### Searching films that contain indium for a target ionisation energy

Among 12 films that contain indium, you look for an ionisation energy of 5.7 eV, with a tolerance of 0.1 eV. The calculations run one by one in GPAW with r2SCAN.

The following table shows, for each candidate, the band gap that earlier calculations report.

```
candidate         crystal structure    film  band gap (eV)
In2O3(0001)                    R-3c   4.9 Å          1.627
In3SbAsP(010)                    Cm   8.7 Å          1.280
Al2In3As3P2(010)                 Cm   4.1 Å          2.137
ScInN2(010)                  Pmc2_1  18.3 Å          1.486
RbInTe2(101)                 I4/mcm  11.3 Å          1.691
NbInO4(001)                    P2/c   7.7 Å          3.089
AlIn2P2N(11-20)                P3m1   7.7 Å          1.180
AlInSbP(11-20)                  R3m  10.8 Å          1.109
GaIn2Sb2As(010)                Imm2  13.3 Å          0.266
AlIn2As2P(010)                 Imm2  12.5 Å          1.423
InHO2(100)                   Pmn2_1   5.0 Å          1.948
InAgSe2(110)                  I-42d   4.3 Å          2.228
```

Past results for films that contain indium guide the search. In these crystals a larger band gap mostly means a higher ionisation energy.

For In3SbAsP(010), the first candidate, you obtain 5.1 eV. The result lies below the target. You move to a larger band gap and pick InHO2(100) (1.948 eV), which yields 6.3 eV. The last two points suggest, on a straight line, a band gap of roughly 1.614 eV. Among the remaining crystals In2O3(0001) is closest, at 1.627 eV. Its result is 5.7 eV. In2O3(0001) meets the target with 5.7 eV, after three runs.